The aim is to find, among 12 crystals that contain aluminium, one with a minimum direct gap of 3.23 eV (tolerance 0.06 eV). Each candidate is calculated in turn with PBE+SOC in GPAW. These calculations use structures relaxed with PBE. The known mean atomic mass of each candidate:

| candidate | structure | mean atomic mass (u) |
|---|---|---|
| Al2BAs3 | P3m1 | 48.3 |
| Al2CuAgS4 | I-4 | 44.2 |
| Al2GaAs2P | Imm2 | 50.8 |
| Sc2AlInN4 | C2/m | 36.0 |
| AlGa2As3 | P3m1 | 65.2 |
| Al4SbAsP2 | P-42m | 45.8 |
| InAlN2 | P3m1 | 42.5 |
| AlGaInP3 | P3m1 | 50.7 |
| AlSb | zinc blende | 74.4 |
| Al2In2SbAs2P | Pm | 73.3 |
| AlGaBN3 | P3m1 | 24.9 |
| AlInS3 | P6_3/mmc | 47.6 |

Earlier results show that, for crystals that contain aluminium, the minimum direct gap is mostly smaller when the mean atomic mass is higher. This guides which candidate comes next. The first candidate is Al2In2SbAs2P, with a minimum direct gap of 0.23 eV. Too low. Next is AlGaBN3, with the lower mean atomic mass of 24.9 u, giving 3.26 eV. The target, 3.23 eV, is met within tolerance, so the search ends with this crystal after two runs.